My aim was to find the strain along [11-20] under uniaxial stress for which the volume per atom of Ga2AsP (R3m) comes to 23.38 Å³ with an accuracy of 0.02 Å³. I did this with GFN1-xTB in tblite. Runs were possible only at -2, -1, 0, +1 and +2 %, so I had to choose from these values.

For a starting point I chose 0 %. This gave 23.16 Å³.

The value so far was too low. Since stretching a crystal usually gives it more volume, I moved to +1 %, which gave 23.28 Å³.

A straight line through the last two runs reaches the target at about +1.8 %. The nearest setting I could use was +2 %, and it gave 23.38 Å³.

The result is within the tolerance, which ended the search after three runs.